The question for In2AsP (P-4m2) is which biaxial strain in the (001) plane gives a volume per atom of 26.2 Å³ within 0.1 Å³. Runs with PBEsol in VASP 6.6.1 settle it. The available runs cover -2.4, -1.2, 0, +1.2 and +2.4 % and no other settings.

The first run, at 0 %, gives 26.8 Å³. So far the result is too high. It is known that stretching a crystal usually gives it more volume. This points to -2.4 % as the next setting, which yields 26.2 Å³. With this, the target is met and the search is complete.